We want the strain along [001] under uniaxial stress at which Sb2Se3 (Pnma) has a volume per atom of 27.68 Å³, within 0.02 Å³. To find it, runs are made with HSE06+D3 in VASP 6.6.1. Only the settings -2, -1, 0, +1 and +2 % are available for calculation.

We begin at 0 %, which gives 27.59 Å³. The current value is too low. It is known that stretching a crystal usually gives it more volume, so the appropriate next step is +1 %, for which the value is 27.69 Å³. The result falls within the tolerance, so no further runs are needed. In all, two runs were made.